Which of 11 crystals that contain tin has a formation energy of -0.52 eV/atom, within 0.02 eV/atom? To find out, the formation energy is calculated with PET-OMat-S in UPET 0.3.1, one candidate at a time.

The table below gathers the mean nearest-neighbour distance of each candidate, taken from earlier calculations.

| candidate | structure | mean nearest-neighbour distance (Å) |
|---|---|---|
| Au3Pd3Sn2 | R-3m | 2.7803 |
| SiGeSn | Imm2 | 2.5058 |
| CoSn | P6/mmm | 2.6177 |
| NiCuSn2 | P-3m1 | 2.5833 |
| Ge2SnTe2Se | P-3m1 | 2.9721 |
| Ge6SnTe6Se | Cm | 2.8102 |
| Ti2FeNiSn2 | P-4m2 | 2.5795 |
| CdSnP2 | P3m1 | 2.5367 |
| Ni2Cu3Au4Sn3 | P3m1 | 2.6186 |
| LaSn2Pb | P4/mmm | 3.4343 |
| CdSn2Pb3Te3Se3 | Amm2 | 3.0073 |

Among crystals that contain tin, the mean nearest-neighbour distance and the formation energy tend to move in opposite directions in earlier results, so a larger mean nearest-neighbour distance points to a lower formation energy. This helps decide where to look.

To start with, Ge6SnTe6Se is calculated and gives -0.14 eV/atom. Since the value is above the target, the search moves to a crystal with a larger mean nearest-neighbour distance, namely LaSn2Pb (3.4343 Å), which gives -0.53 eV/atom. This is within the tolerance of the target value, so this crystal is the answer.